The target is a surface energy of 2.6 J/m², with a tolerance of 0.1 J/m², among 12 films with (11-20) faces that contain boron. Each candidate is calculated separately with PBEsol in GPAW.

The mean nearest-neighbour distance of each candidate is already known from earlier calculations:

<table>
<tr><th>candidate</th><th>crystal structure</th><th>film</th><th>mean nearest-neighbour distance (Å)</th></tr>
<tr><td>AlBSbAs(11-20)</td><td>R3m</td><td>3.8 Å</td><td>2.1564</td></tr>
<tr><td>AlBAs2(11-20)</td><td>R3m</td><td>9.2 Å</td><td>2.1499</td></tr>
<tr><td>NbSi2B(11-20)</td><td>R3m</td><td>6.2 Å</td><td>2.1110</td></tr>
<tr><td>TaB2(11-20)</td><td>P6/mmm</td><td>4.6 Å</td><td>1.9758</td></tr>
<tr><td>Al2BAs3(11-20)</td><td>P3m1</td><td>3.8 Å</td><td>2.1938</td></tr>
<tr><td>VReB4(11-20)</td><td>P-6m2</td><td>4.3 Å</td><td>1.8435</td></tr>
<tr><td>GaBSb2(11-20)</td><td>P3m1</td><td>4.0 Å</td><td>2.2875</td></tr>
<tr><td>InBAs2(11-20)</td><td>R3m</td><td>5.7 Å</td><td>2.1402</td></tr>
<tr><td>GaInBAs3(11-20)</td><td>P3m1</td><td>3.9 Å</td><td>2.2424</td></tr>
<tr><td>B2PN(11-20)</td><td>R3m</td><td>7.2 Å</td><td>1.6301</td></tr>
<tr><td>VGe2B(11-20)</td><td>P3m1</td><td>7.2 Å</td><td>2.1099</td></tr>
<tr><td>YB2(11-20)</td><td>P6/mmm</td><td>11.5 Å</td><td>2.0591</td></tr>
</table>

In earlier results for films with (11-20) faces that contain boron, the mean nearest-neighbour distance and the surface energy mostly move in opposite directions. A larger mean nearest-neighbour distance therefore points to a lower surface energy, and that guides the choice.

1. For NbSi2B(11-20), the first candidate, the result is 1.5 J/m².
2. Since the value falls short, a candidate with a smaller mean nearest-neighbour distance comes next. That is TaB2(11-20) (1.9758 Å), which gives 3.0 J/m².
3. Drawing a straight line through the last two results gives a mean nearest-neighbour distance of roughly 2.0119 Å. The closest remaining match is YB2(11-20) at 2.0591 Å, with a result of 2.3 J/m².

After three runs, the search ends without a match. Going by the results so far and the rule that guided the search, the crystal we want should have a mean nearest-neighbour distance between 1.9758 Å and 2.0591 Å, but none of the untried candidates falls in that window. The closest result was that of YB2(11-20), at 2.3 J/m².